For TaPbSe2 (P-6m2), we look for the pressure at which the mean nearest-neighbour distance comes to 2.669 Å, allowing 0.002 Å either way. We use PBEsol in GPAW for each calculation. We can only run the calculations at the following settings: 0, 1, 2, 3 and 4 GPa. Values in between are not available.

We start at 0 GPa and get 2.689 Å.

Our result is too high, so we need to move the setting. We know that pressure usually brings the atoms closer together. That points us to 2 GPa, which gives 2.670 Å. This result is within the tolerance, and we are done after two runs.